# Finding the biaxial strain in the (001) plane at which GaAlN2 (P-4m2) reaches a target strain normal to the plane

For GaAlN2 (P-4m2), the biaxial strain in the (001) plane is varied until the strain normal to the plane comes to 1.17 %, within 0.10 %. The calculations use r2SCAN+rVV10 in VASP 6.6.1. The choice of setting is restricted to -1, -0.5, +0.5 and +1 %.

The search begins at -0.5 %, which gives 0.56 %. The search moves to -1 %, because the value is too low and a crystal that is stretched in a plane usually gets thinner across it. At -1 % the result is 1.11 %. This is within the tolerance, and the search ends after two runs.